The search covers 12 crystals that contain tantalum. The goal is an effective electron mass of 0.669 mₑ within 0.040 mₑ, calculated for each candidate in turn with PBE in the unnamed code.

The following table shows, for each candidate, the minimum direct gap that earlier calculations report.

| candidate | structure | minimum direct gap (eV) |
|---|---|---|
| Li2TaAsO6 | R-3 | 3.12 |
| Ta2NbSbO10 | Amm2 | 2.86 |
| Li2TaNbS6 | R3 | 0.95 |
| ScTaPb2O6 | Fm-3m | 2.60 |
| Li2TaPO6 | R3 | 3.94 |
| Li2TaAsO6 | R3 | 3.17 |
| Ta2NbPO10 | Amm2 | 3.34 |
| TaNbAg2O6 | P4/m | 1.36 |
| LaYTa2S8 | Cm | 0.64 |
| Ta2O5 | Pmmn | 3.05 |
| LaTa2AlS8 | Cm | 1.02 |
| Ba2NaTa3O10 | P4/mmm | 2.52 |

Among crystals that contain tantalum, those with a larger minimum direct gap mostly have a larger effective electron mass in earlier results, and this guides our choice. The first candidate is ScTaPb2O6, and its effective electron mass comes out as 0.281 mₑ. That is too low, so the next candidate has a larger minimum direct gap: Li2TaAsO6 (R3), with 3.17 eV. It gives 0.718 mₑ. A straight line through the two latest results reaches the target at a minimum direct gap of about 3.11 eV. The best match left is Li2TaAsO6 (R-3) (3.12 eV), and it yields 0.663 mₑ. The value is close enough to 0.669 mₑ, so this crystal is the answer.